# Si3Ge5 (P-43m): choice of share of Si replaced by C for a target formation energy

Question: which share of Si replaced by C brings the formation energy of Si3Ge5 (P-43m) to 0.00 eV/atom, within 0.03 eV/atom? Method: PET-OMat-S in UPET. No setting other than 0, 33.3, 66.7 and 100 % is open for a run.

The first run, at 33.3 %, gives 0.29 eV/atom.
The value lies above the target. A second point is needed. At 100 %, the result is 0.57 eV/atom.
The last change took the value further from the target. The next setting is 0 %, in the other direction. It gives 0.02 eV/atom.
The result meets the target within the tolerance. No further runs are needed.